Dependence of the density of Pd2Ge (P-62m) on the biaxial strain in the (10-10) plane and search for a target value

For Pd2Ge (P-62m), the biaxial strain in the (10-10) plane is sought at which a density of 9.96 g/cm³ is obtained, with a tolerance of 0.01 g/cm³. All runs were carried out with PET-OMat-S in UPET. The settings accessible to the calculations are restricted to 0, +1.5, +3 and +4.5 %.

Starting at 0 %, the calculation yields 10.26 g/cm³.

Because stretching a crystal usually lowers its density, and the current value is too high, the search was moved to +1.5 %. There, 10.16 g/cm³ was obtained.

The last two runs define a straight line that meets the target near +4.5 %. The closest setting that can be used is +4.5 %, which gives 9.96 g/cm³.

This result meets the target within the tolerance. The search was accordingly concluded, three runs having been made in all.